The task: find, among 12 crystals of space group P3m1, a crystal whose shear modulus is 79.7 GPa, within 2.0 GPa. Each candidate gets its own PBEsol calculation in VASP.

Earlier calculations give the mean nearest-neighbour distance of each candidate:

| candidate | mean nearest-neighbour distance (Å) |
|---|---|
| AlIn5As3P3 | 2.5362 |
| CaGaSiH | 2.0658 |
| Mg2HgS3 | 2.4630 |
| BaGaSiH | 2.1236 |
| Al3NiCuRu | 2.5094 |
| Al2GaAs3 | 2.4563 |
| AlGa3PN3 | 1.9803 |
| Sn3TeSeS | 2.9554 |
| InSiCN | 1.8970 |
| TiSi3C4 | 1.9012 |
| Rb2KNb3O9 | 2.0731 |
| AlTlAsP | 2.4489 |

Among crystals of space group P3m1, a larger mean nearest-neighbour distance mostly goes with a lower shear modulus, according to earlier results. This guides our next pick.

1. The first candidate is Rb2KNb3O9. It gives 38.5 GPa.
2. Since the value lies below the target, we move to a smaller mean nearest-neighbour distance and take InSiCN, at 1.8970 Å. It yields 99.0 GPa.
3. We fit a straight line to the last two results and read off a mean nearest-neighbour distance of about 1.9532 Å. Next is AlGa3PN3, whose mean nearest-neighbour distance of 1.9803 Å is closest. It gives 79.5 GPa.

This crystal meets the requirement, and we end the search.